Finding the biaxial strain in the (001) plane that gives AgBi2S3Cl (P2_1/m) a wanted density

We want the density of AgBi2S3Cl (P2_1/m) to come to 6.977 g/cm³, within 0.010 g/cm³, by changing the biaxial strain in the (001) plane. Calculations with PBEsol in GPAW show when it does. Keep in mind that runs can be done at -2, -1, 0, +1 and +2 % and nowhere in between.

A first run at 0 % gives 6.918 g/cm³.

The current value is too low. Since stretching a crystal usually lowers its density, we choose -1 %, and the result is 6.978 g/cm³.

This is within the tolerance, so the search stops here.